### Matching a required transverse speed of sound within a set of crystals that contain cadmium

The task: among 11 crystals that contain cadmium, find one with a transverse speed of sound of 2.07 km/s, give or take 0.03 km/s. Each candidate is calculated separately with LDA, using SIESTA.

Each candidate's mean atomic mass is known in advance and listed here.

| candidate | mean atomic mass (u) |
|---|---|
| Cd2SeS (P-4m2) | 83.96 |
| Cd5Se4S (R3m) | 91.00 |
| Cd2HgF6 (P-3m1) | 59.93 |
| MgCd2F6 (P-3m1) | 40.35 |
| CdTe (wurtzite) | 120.00 |
| CdSe (zinc blende) | 95.69 |
| CdHg3Te4 (P-43m) | 153.07 |
| Zn3CdTe4 (P-43m) | 102.37 |
| ZnAlCdAgS4 (I-4) | 55.11 |
| BeCd2Se3 (P3m1) | 78.46 |
| CdHgSeS (I-4m2) | 106.01 |

This trend holds for crystals that contain cadmium in earlier results: a higher mean atomic mass mostly comes with a lower transverse speed of sound. It helps us decide which candidate to try.

Our first calculation is for Cd2SeS, and it gives a transverse speed of sound of 1.75 km/s. Being below the target, the result points to a lower mean atomic mass. For ZnAlCdAgS4 (mean atomic mass 55.11 u), the calculation gave 2.28 km/s. From the last two results, a straight line points to a mean atomic mass of about 66.54 u. Among those left, Cd2HgF6 is closest with 59.93 u. The calculation gives 2.07 km/s. That matches the target of 2.07 km/s, so the search ends with this crystal.